**Searching among crystals that contain copper for a given density**

There are 11 crystals that contain copper to choose from. We want one whose density is 4.5 g/cm³, within 0.2 g/cm³, and we calculate one candidate at a time with r2SCAN in GPAW. The mean atomic mass of every candidate is known beforehand and is shown below.

| candidate | structure | mean atomic mass (u) |
|---|---|---|
| CaCu2GeSe4 | I-42m | 69.46 |
| Al3Cu2Ir | Cmmm | 66.71 |
| CuSe | Cmcm | 71.26 |
| Cu2ZnSnS4 | Aem2 | 54.93 |
| LiCu2P2 | I4/mmm | 39.20 |
| CuAg | P3m1 | 85.71 |
| Cu5Ag4Sn2Sb | Cm | 92.37 |
| CuAgSn | I4mm | 96.71 |
| Cu5Br4F | I4/mmm | 65.63 |
| CuPt | WC type | 129.31 |
| Mg3Cu3P4 | P-43m | 38.74 |

For crystals that contain copper, earlier results suggest a pattern. Where the mean atomic mass is higher, the density is mostly higher as well. We let this guide the search. First in line is CuAgSn. The calculated density is 9.0 g/cm³. The value is above the target. We therefore choose Al3Cu2Ir, which has a lower mean atomic mass of 66.71 u, and obtain 8.4 g/cm³. We are above the target, so the next crystal should have a lower mean atomic mass. Mg3Cu3P4 fits, with 38.74 u, and gives 3.6 g/cm³. A linear estimate from the last two results points to a mean atomic mass of about 43.98 u. Among the remaining crystals, LiCu2P2 is closest at 39.20 u, and it yields 4.6 g/cm³. This crystal meets the target of 4.5 g/cm³. The search took four runs.